Finding the biaxial strain in the (010) plane that gives Cd3TeSe2 (Cmc2_1) a chosen density

At which biaxial strain in the (010) plane does the density of Cd3TeSe2 (Cmc2_1) come to 5.51 g/cm³, within 0.01 g/cm³? This is answered with calculations using SevenNet-l3i5+D3(BJ) in SevenNet. The choice is limited to -2, -1, 0, +1 and +2 %, because runs were possible only at these settings.

We start at 0 %, which gives 5.63 g/cm³. Up to this point the value was too high. It is known that stretching a crystal usually lowers its density, so the search moved to +1 % and obtained 5.57 g/cm³. A straight line through the last two runs reaches the target at about +2.0 %. The nearest available setting is +2 %, which gives 5.51 g/cm³. The result lies close enough to 5.51 g/cm³ to count as a match, and the search stopped here.

For reference, the runs above are listed in the table below in the order they were performed.

| strain (%) | density (g/cm³) |
|---|---|
| 0 | 5.63 |
| 1 | 5.57 |
| 2 | 5.51 |